We searched among 9 films that contain indium for one with an electron affinity of 4.2 eV, within 0.1 eV, calculating the electron affinity with PBEsol+D3 in SIESTA for one candidate at a time. All calculations were performed on structures that had previously been relaxed with PBE.

The following table gives, for each candidate, the band gap known from earlier calculations.

```
candidate	crystal structure	film	band gap (eV)
AlIn2As2P(11-20)	P3m1	4.2 Å	1.8
InN(11-20)	wurtzite	10.7 Å	0.4
Ga2InP3(110)	Cmc2_1	11.7 Å	1.5
InCuO2(11-20)	P6_3/mmc	6.7 Å	0.3
AlInAsP(11-20)	R3m	6.2 Å	0.5
Al2InSb3(11-20)	P3m1	4.5 Å	1.4
AlIn2P3(11-20)	P3m1	8.2 Å	1.4
InAlN2(11-20)	P3m1	10.0 Å	1.0
InP(110)	zinc blende	16.9 Å	0.9
```

The choice of candidates was guided by earlier results for films that contain indium, in which a larger band gap mostly goes together with a smaller electron affinity. We began with Al2InSb3(11-20), for which the calculation yields 3.6 eV. As the value lies below the target, the search continued with InP(110), which has a smaller band gap of 0.9 eV and gives 4.2 eV. This crystal is therefore the one sought, and the search ended after two runs.